For Sc2Ge2Te5 (P-3m1), the aim is a mean nearest-neighbour distance of 2.9279 Å, within 0.0010 Å, and the biaxial strain in the (0001) plane needed for it is sought through calculations with rVV10 in the unnamed code. Runs could be performed at -3, -2, -1 and 0 % and at no other settings.

The first run, at 0 %, gives 2.9566 Å. The value so far was too high. Since stretching a crystal usually moves its atoms apart, the next run moved to -2 %, which gave 2.9372 Å.

By a linear estimate from the last two runs, the target lies at about -3.0 %. At -3 %, the nearest setting available, the value is 2.9278 Å. The result falls within the tolerance, which concluded the search.